Calculations with MACE-MPA-0+D3(BJ) in MACE serve to determine the biaxial strain in the (001) plane at which Si3Ge3N8 (Pm) reaches a mean nearest-neighbour distance of 1.770 Å, within 0.001 Å. Calculations can be carried out only at the following settings: 0, +0.75, +1.5 and +2.25 %.

The first run, at +0.75 %, gives 1.766 Å. Physically, stretching a crystal usually moves its atoms apart. The value so far being too low, the next run uses +2.25 % and produces 1.773 Å.

The last two runs, joined by a straight line, put the target near +1.61 %. +1.5 % is the closest available setting and gives 1.770 Å. That result lies within the tolerance, so the search stops here after three runs.